Using LDA in VASP, we search for the biaxial strain in the (001) plane that gives CoPt3O6 (Cmmm) a volume per atom of 10.703 Å³, within 0.008 Å³. Calculations were possible only at -1.5, -1, -0.5 and 0 %.

The first run, at 0 %, gives 10.749 Å³.
The value so far is too high. Since stretching a crystal usually gives it more volume, the next setting should lie on the side that corrects this, so we try −0.5 %, which gives 10.700 Å³.
The result is within the tolerance, so the search is complete after two runs in total.